**Selection among films that contain zinc by electron affinity**

The question is which of 10 films that contain zinc has an electron affinity of 4.618 eV, within 0.070 eV. The electron affinity is calculated for one candidate at a time with LDA in SIESTA. Before these calculations, the structures were relaxed with PBEsol. For each candidate, the table below gives the band gap obtained in previous calculations.

| candidate | crystal structure | film | band gap (eV) |
|---|---|---|---|
| Mg2Zn3CdO6(10-10) | P31m | 14.9 Å | 1.51 |
| Zn4HgTe2Se3(11-20) | R3m | 6.2 Å | 1.72 |
| Zn3BeSeS3(11-20) | R3m | 3.8 Å | 3.54 |
| ZnTe(10-10) | P6_3mc | 3.7 Å | 2.13 |
| Mg5Zn10Te9Se6(100) | – | 11 Å, Se at the surface | 1.65 |
| InGaZnO4(11-20) | R3m | 6.6 Å | 1.65 |
| HfZn2SnO6(010) | P2_1/c | 10.7 Å | 1.80 |
| MgZnO2(001) | I4_1/amd | 10.6 Å | 1.64 |
| Zn5Se2S3(11-20) | R3m | 7.7 Å | 2.67 |
| Mg5ZnO6(010) | Cmmm | 6.3 Å | 2.63 |

For films that contain zinc, previous calculations indicate that the electron affinity is mostly smaller where the band gap is larger. The candidates are selected on this basis. The first candidate is InGaZnO4(11-20), whose electron affinity comes out as 4.961 eV. Since the value is too high, the search moves to a larger band gap and takes HfZn2SnO6(010) (1.80 eV), which yields 4.570 eV. The crystal sought has thereby been found, after two runs in total.